Using pressure to adjust the minimum direct gap of ZnSnS2 (P-6m2)

For ZnSnS2 (P-6m2), the minimum direct gap depends on the pressure. We look for the setting that gives 0.569 eV, within 0.020 eV, using rev-vdW-DF2 in Quantum ESPRESSO 7.5. The available settings are limited to 0, 0.5, 1 and 1.5 GPa. Other settings cannot be computed.

At 0 GPa, the starting point, the value comes out as 0.769 eV. The first setting tried was the outermost one available. The value it produced was too high. Only one direction is left open. The next run uses 1 GPa and returns 0.504 eV. The runs at 0 GPa and 1 GPa bracket the target. A run at 0.5 GPa, which lies between them, gives 0.623 eV. The search ends without a match. The results for 0.5 GPa and 1 GPa bracket 0.569 eV, yet neither falls within the tolerance. We keep 0.5 GPa as the closest, at 0.623 eV. A linear estimate places the target near 0.73 GPa.

The following table sums up the runs. They are listed in the same order as they were performed.

| pressure (GPa) | minimum direct gap (eV) |
|---|---|
| 0 | 0.769 |
| 1 | 0.504 |
| 0.5 | 0.623 |